We seek, among 12 films that contain fluorine, a crystal whose ionisation energy equals 5.90 eV to within 0.10 eV. Each candidate is computed in turn with PBE in VASP. Earlier calculations give the band gap of each candidate, as listed below.

```
candidate        crystal structure                   film  band gap (eV)
HfAlN2F(11-20)               P-6m2                 11.6 Å          0.580
SnF2(001)                 P4_12_12                 19.3 Å          3.331
MgZnF4(100)                P-42_1m                  9.5 Å          4.542
SrPbF4(11-20)                 R-3m                  6.3 Å          4.423
MgF2(101)                   rutile                  5.2 Å          5.931
Ca2HF3(010)                      –  8 Å, H at the surface          3.221
CdF2(111)                 fluorite                 12.7 Å          3.013
RbF(001)                 rock salt                  8.6 Å          4.813
K2SiF6(110)                  Fm-3m                  5.8 Å          6.676
NaMnF4(001)                 P2_1/c                  8.4 Å          1.553
LuYSe2F2(11-20)               R-3m                  6.1 Å          1.941
CsRbGeF6(110)                F-43m                  9.5 Å          5.830
```

The choice of candidates relies on a trend from earlier results for films that contain fluorine: a larger band gap mostly goes with a higher ionisation energy.

We begin with K2SiF6(110), obtaining 8.23 eV. Next is SrPbF4(11-20), whose band gap of 4.423 eV is smaller. Its result is 5.94 eV. With this, the crystal sought is found after two runs.